The task is to find which of 10 crystals that contain selenium has a band gap of 3.535 eV, within 0.080 eV. We calculate the band gap one candidate at a time with PBE0 in VASP. Before these runs, PBEsol relaxes each crystal structure. The following table gives the mean atomic mass of every candidate.

\begin{tabular}{lrr}
\hline
candidate & structure & mean atomic mass (u) \\
\hline
FePdAs2Se2 & P2\_1 & 78.34 \\
Zn4TeSe2S & P3m1 & 72.39 \\
Zn2SeS & Pmn2\_1 & 60.45 \\
MgHg3Se2S2 & R3m & 106.02 \\
Sc2Sn2Te4Se & Cm & 101.86 \\
Zn5TeSeS3 & C222 & 62.97 \\
AlInAg2Se4 & I-4 & 84.18 \\
Zn5TeSeS3 & Imm2 & 62.97 \\
Zn5TeSeS3 & C222\_1 & 62.97 \\
Mg5Te3Se2 & I-4m2 & 66.23 \\
\hline
\end{tabular}

Within crystals that contain selenium, a higher mean atomic mass mostly means a smaller band gap, as earlier results show. This trend steers the selection.

1. The first candidate is Zn5TeSeS3 (Imm2), with a band gap of 2.869 eV.
2. Too low. The next choice is Zn2SeS, with a lower mean atomic mass of 60.45 u, and it returns 3.525 eV.

This crystal fits the target of 3.535 eV, and the search stops here.